# Boron interstitials: search by defect formation energy

The task is to find, among 9 boron interstitials, one with a defect formation energy within 0.10 eV of 1.80 eV. Each candidate requires a separate PBE calculation in GPAW.

Known maximum shift of a host atom of the candidates (earlier calculations):

\begin{tabular}{lrrr}
\hline
candidate & crystal structure & defect & max. shift of a host atom (Å) \\
\hline
BPO4 & I-4 & B interstitial, cell of 31 atoms & 1.5 \\
Hf3TiC4 & R-3m & B interstitial, cell of 33 atoms & 0.5 \\
Zr2TiN3 & P-3m1 & B interstitial, cell of 25 atoms & 0.5 \\
Al12W & Im-3 & B interstitial, cell of 27 atoms & 0.2 \\
Hf3Ge2 & P4/mbm & B interstitial, cell of 31 atoms & 0.4 \\
ZrB2 & P6/mmm & B interstitial, cell of 25 atoms & 0.7 \\
CoSi & P2\_13 & B interstitial, cell of 33 atoms & 0.3 \\
HfSi & Pnma & B interstitial, cell of 33 atoms & 0.3 \\
ZnAg & CsCl type & B interstitial, cell of 33 atoms & 0.4 \\
\hline
\end{tabular}

The choice is guided by earlier results for boron interstitials, in which a larger maximum shift of a host atom was mostly accompanied by a higher defect formation energy.

The first run, on the B interstitial in Hf3TiC4, yields 2.94 eV.

Since the value lies above the target, the B interstitial in HfSi is chosen for its smaller maximum shift of a host atom of 0.3 Å. It yields 1.78 eV.

This is the crystal sought. The search is complete after two runs.